### GeTe (R3m): biaxial strain in the (11-20) plane required for a given minimum direct gap

For GeTe (R3m), the biaxial strain in the (11-20) plane giving a minimum direct gap of 0.531 eV, to within 0.007 eV, was sought through a series of calculations with LDA in CP2K. Only the settings -0.8, 0, +0.8 and +1.6 % were open to calculation.

A first calculation at +1.6 % yielded 0.603 eV. At the outermost setting, the first run had returned a value above the target. The search continued on the one remaining side with 0 %, which gave 0.536 eV. With this value inside the tolerance, the search was complete after two runs.